### A search by mean nearest-neighbour distance among crystals of three elements

The task: among 12 crystals of three elements, find a crystal with a mean nearest-neighbour distance of 1.96 Å, within 0.03 Å. MACE with MACE-MPA-0 calculates one candidate after another. We start from the mean atomic mass of each candidate, which the table gives:

```
candidate	structure	mean atomic mass (u)
VMn2Tl	Heusler	91.3
BaCrSb2	I4/mmm	108.2
CdSnO2	I4mm	65.8
NiCuPt	P3m1	105.8
Al3Ni2Cu2	C2/m	46.5
HfTi5N6	P-31m	41.8
Al2CO	I-42d	20.5
LiNi3C	Pm-3m	39.0
MgPt3O6	Cmmm	70.6
YNiSb	half-Heusler	89.8
Li3AsO4	Pmn2_1	20.0
MnFeB2	Pmn2_1	33.1
```

Earlier results for crystals of three elements guide the search. In these crystals, the mean nearest-neighbour distance is mostly larger when the mean atomic mass is higher.

Starting with Li3AsO4, we find a mean nearest-neighbour distance of 1.82 Å. The value falls short, so the search moves to a higher mean atomic mass. MnFeB2, at 33.1 u, returns 1.94 Å. That matches the target of 1.96 Å, and the search stops after two runs.